Screening crystals that contain sulfur for a set value of longitudinal speed of sound

We look for a crystal among 10 crystals that contain sulfur with a longitudinal speed of sound of 3.420 km/s, to within 0.070 km/s. Each run covers one candidate, with PET-OMat-S in UPET. The mean atomic mass is available for all candidates:

<table>
<tr><th>candidate</th><th>structure</th><th>mean atomic mass (u)</th></tr>
<tr><td>Cd2TeS</td><td>P4/mmm</td><td>96.1</td></tr>
<tr><td>MgCu3HgS5</td><td>R3m</td><td>57.6</td></tr>
<tr><td>AgGaS2</td><td>P-4m2</td><td>60.4</td></tr>
<tr><td>BaPbS2</td><td>P2_1/c</td><td>102.2</td></tr>
<tr><td>Ga2S3</td><td>R-3c</td><td>47.1</td></tr>
<tr><td>Rb2Li2SeS</td><td>P2_1/m</td><td>49.3</td></tr>
<tr><td>CeS</td><td>rock salt</td><td>86.1</td></tr>
<tr><td>Ba2SeS</td><td>P4/mmm</td><td>96.4</td></tr>
<tr><td>NiS</td><td>NiAs type</td><td>45.4</td></tr>
<tr><td>Al2TeS</td><td>R-3m</td><td>53.4</td></tr>
</table>

Among crystals that contain sulfur, a higher mean atomic mass has mostly gone with a lower longitudinal speed of sound in earlier results, and the choice follows this. The first calculation, for BaPbS2, gives 2.994 km/s. Below target. The next candidate, CeS, has a lower mean atomic mass of 86.1 u and gives 4.542 km/s. A straight line through the last two results puts the target at a mean atomic mass of about 97.8 u. Of the remaining candidates, Ba2SeS comes nearest (96.4 u) and gives 3.852 km/s. With all three runs done, the search has not reached its target of 3.420 km/s. The mean atomic mass sought should fall between 96.4 u and 102.2 u, as the results and the search rule indicate, but the untried candidates all lie outside that range. The closest value, 2.994 km/s, belongs to BaPbS2.